**Which biaxial strain in the (0001) plane yields the wanted mean nearest-neighbour distance in ZrNCl (R-3m)**

The goal is the biaxial strain in the (0001) plane at which ZrNCl (R-3m) has a mean nearest-neighbour distance of 2.319 Å, to within 0.003 Å. Each run uses rev-vdW-DF2 in VASP. Runs are possible only at -4.5, -3, -1.5 and 0 %.

The first run, at 0 %, gives 2.340 Å. So far the result is too high. We know that stretching a crystal usually moves its atoms apart. That points to −1.5 %, which gives 2.319 Å. This is within the tolerance. The search ends.